One of 12 crystals that contain aluminium is wanted whose shear modulus is 50 GPa within 4 GPa. The shear modulus comes from PET-OMat-S runs in UPET, one crystal per run. Earlier calculations give the following volumes per atom for the candidates.

\begin{tabular}{lr}
\hline
candidate & volume per atom (Å³) \\
\hline
Zn2Al2Pd5Pt7 (I-42m) & 15.01 \\
Ta6AlSiC4 (P-6m2) & 13.18 \\
Al2Cu2SeS3 (C2) & 19.49 \\
Al8BiAs7 (Pmm2) & 24.62 \\
Al4GaInAs6 (P3m1) & 24.53 \\
V2Al3As3 (R32) & 15.89 \\
Ta2AlCu (Pmmm) & 15.93 \\
AlIn6Sb3As4 (R3m) & 31.66 \\
TiAl2CoNi2 (Amm2) & 12.64 \\
Al2Ga2As3P (Fmm2) & 22.92 \\
Sc2AlN3 (I4/mmm) & 10.67 \\
Sc2AlInN4 (Cmmm) & 11.17 \\
\hline
\end{tabular}

Earlier results for crystals that contain aluminium show that those with a larger volume per atom mostly have a lower shear modulus. This guides the choice of candidates.

1. The first candidate is V2Al3As3, with a shear modulus of 32 GPa.
2. The value falls short of the target, so the next candidate has a smaller volume per atom. Ta6AlSiC4, at 13.18 Å³, gives 138 GPa.
3. From the last two results, a linear estimate puts the target near a volume per atom of 15.43 Å³. The next candidate is therefore Zn2Al2Pd5Pt7, with 15.01 Å³. It gives 52 GPa.

The crystal fits the target 50 GPa. The search is finished.